Calculations with MACE-MPA-0 in MACE search 12 crystals of space group P1 that contain sulfur for a shear modulus of 21 GPa, within 1 GPa, one candidate at a time.

Previous calculations fix the formation energy of every candidate. The table below gathers these results.

| candidate | formation energy (eV/atom) |
|---|---|
| NaAg3Ge2S6 | -0.38 |
| Mg4Se3S5 | -0.78 |
| Zn2CdSe2S | -0.70 |
| ZrHfV2S8 | -0.99 |
| GaIn3Se3S3 | -0.47 |
| Si2SnS3O3 | -1.40 |
| Zn12Te10SeS | -0.53 |
| ZrHf3Te2S2O4 | -2.30 |
| Zr3HfTe2S2O4 | -2.28 |
| La8Se3S5O4 | -2.70 |
| Si3GeC2S2O2 | -0.71 |
| Hf2Sn2SeS7 | -0.80 |

The choice follows a trend from earlier results for crystals of space group P1 that contain sulfur: those with a higher formation energy mostly have a lower shear modulus.

For the first candidate, Hf2Sn2SeS7, the calculation gives 27 GPa. Since the value is too high, the search moves to NaAg3Ge2S6, whose formation energy is higher at -0.38 eV/atom. Its result is 11 GPa. The linear estimate from the two latest results points to a formation energy near -0.64 eV/atom. The closest remaining candidate is Zn2CdSe2S, at -0.70 eV/atom, which yields 22 GPa. With this result, the search has found the crystal it looks for.